**C (diamond): phonon-limited electron mobility at 300 K controlled by strain along [110] under uniaxial stress**

The question is which strain along [110] under uniaxial stress gives C (diamond) a phonon-limited electron mobility at 300 K of 2099 cm²/(V s), allowing 6 cm²/(V s). It is settled by r2SCAN calculations in VASP. The mobility also draws on other calculations: HSE06 bands from VASP, and GGA electron–phonon couplings from Quantum ESPRESSO. Calculations are available only at the following settings: -2.4, -1.6, -0.8 and 0 %.

The search begins at 0 %, with a result of 1997 cm²/(V s).
Too low a value at the very first setting, which lies at one end of the range, leaves settings on one side only. Of these, −1.6 % is tried next and gives 2098 cm²/(V s).
Here the result is close enough to 2099 cm²/(V s) to fall within the tolerance, which ends the search.